The task is to find the biaxial strain in the (001) plane at which the band gap of SrTi2PbO6 (Amm2) reaches 1.77 eV, within 0.03 eV. This is determined by calculations with PBEsol in VASP. Calculations are available only at the following settings: -3, -2, -1 and 0 %.

At -2 %, the calculated value is 2.01 eV. As the value is too high and one run gives no direction, a second calculation is performed at -3 %, with the result 2.23 eV. A straight line through the last two runs reaches the target at about -0.9 %. The nearest available setting is -1 %, which gives 1.77 eV. This is within the tolerance, and the search ends.